Calculations with PBE in VASP were run on one candidate at a time to find which of 11 crystals of three elements had a maximum zone-centre phonon frequency without LO shift of 271.9 cm⁻¹, within 20.0 cm⁻¹. The candidates and their known mean atomic mass were as follows.

```json
[
  {"candidate": "MgSiAs2", "structure": "Pna2_1", "mean atomic mass (u)": 50.56},
  {"candidate": "HfAlCu2", "structure": "P4mm", "mean atomic mass (u)": 83.14},
  {"candidate": "Ga2BAs3", "structure": "P3m1", "mean atomic mass (u)": 62.50},
  {"candidate": "Sc3InN4", "structure": "P4/mmm", "mean atomic mass (u)": 38.21},
  {"candidate": "ZrGeO4", "structure": "P4/mmm", "mean atomic mass (u)": 37.98},
  {"candidate": "KLuS2", "structure": "R-3m", "mean atomic mass (u)": 69.55},
  {"candidate": "CaCdF4", "structure": "Pmmn", "mean atomic mass (u)": 38.08},
  {"candidate": "CaZnSe2", "structure": "P3m1", "mean atomic mass (u)": 65.85},
  {"candidate": "Mg5SeS4", "structure": "R3m", "mean atomic mass (u)": 32.87},
  {"candidate": "Ca2Ta2O7", "structure": "Fd-3m", "mean atomic mass (u)": 50.37},
  {"candidate": "Mg2AsCl", "structure": "R3m", "mean atomic mass (u)": 39.75}
]
```

In earlier results for crystals of three elements, a lower maximum zone-centre phonon frequency without LO shift was mostly found where the mean atomic mass was higher. This trend guided the search.

Starting with Ca2Ta2O7, the result was 876.1 cm⁻¹.

The value was too high. The search moved to a higher mean atomic mass with KLuS2 (69.55 u), which gave 274.2 cm⁻¹.

Its result lay close enough to the target of 271.9 cm⁻¹, so this was the crystal that was looked for.